**Screening crystals with the cubic perovskite structure that contain oxygen for a target bulk modulus**

We search 9 crystals with the cubic perovskite structure that contain oxygen for a crystal whose bulk modulus is 184 GPa to within 2 GPa. Each candidate is calculated separately with vdW-DF, using SIESTA 5.4.2. The following table collects the volume per atom of the candidates, as obtained in earlier calculations.

| candidate | volume per atom (Å³) |
|---|---|
| MgTaO3 | 13.01 |
| HfPbO3 | 14.80 |
| PbTiO3 | 12.88 |
| PbZrO3 | 15.12 |
| TaZnO3 | 12.92 |
| KTaO3 | 13.28 |
| TaHgO3 | 13.38 |
| TaCdO3 | 13.29 |
| SnPbO3 | 14.87 |

The choice is guided by earlier results for crystals with the cubic perovskite structure that contain oxygen, in which a larger volume per atom mostly goes with a lower bulk modulus. We start with TaZnO3, which gives 192 GPa. Since the result is above the target, the next candidate should have a larger volume per atom. We choose KTaO3 (13.28 Å³), which gives 176 GPa. We next take MgTaO3, whose volume per atom of 13.01 Å³ is closest to the linear estimate of 13.10 Å³ from the last two results. It gives 184 GPa. That is within the tolerance, so the search ends with this crystal.